### Finding the biaxial strain in the plane normal to [001] at which GaP (zinc blende) reaches a target minimum direct gap

We look for the biaxial strain in the plane normal to [001] at which GaP (zinc blende) has a minimum direct gap of 2.04 eV. A difference of 0.03 eV is allowed. The runs use r2SCAN in the unnamed plane-wave code. The available settings are 0, +0.5, +1, +1.5, +2, +2.5 and +3 %. Runs at any other setting are not possible.

Our first calculation is at 0 %. It yields 2.36 eV.

The first run used the setting at one end of the range, and its result was too high. Only settings on one side remain. The next run uses +1.5 % and gives 2.10 eV.

The linear estimate from the last two runs is about +1.85 %. The closest setting we can use is +2 %. There the result is 2.02 eV.

This meets the target. At +2 %, the value is 2.02 eV. The search took three runs.